The aim here is a minimum direct gap of 2.71 eV for ZnO (P4_2/mnm), to within 0.01 eV, by adjusting the pressure. Each trial is a calculation with HSE06@PBE in GPAW. Before these calculations, each structure was relaxed with another method, PBEsol. It helps to keep in mind that the calculations cover just 0, 1.5, 3, 4.5 and 6 GPa, and nothing beyond these settings.

The first run, at 0 GPa, gives 2.58 eV. The first run already used a setting at one end of the available range, and its result came out too low. That leaves only settings on one side to try, so the next run uses 1.5 GPa. It gives 2.62 eV. The last two points, joined by a straight line, suggest about 4.9 GPa. So the next run is at 4.5 GPa, the nearest setting, with a result of 2.67 eV. A straight line through the last two runs reaches the target at about 6.9 GPa. The nearest available setting is 6 GPa, which gives 2.71 eV. The target of 2.71 eV has now been reached closely enough, and the search finishes after four runs.

For reference, all the runs mentioned so far are collected here in the order they were made.

```
pressure (GPa)  minimum direct gap (eV)
0                                  2.58
1.5                                2.62
4.5                                2.67
6                                  2.71
```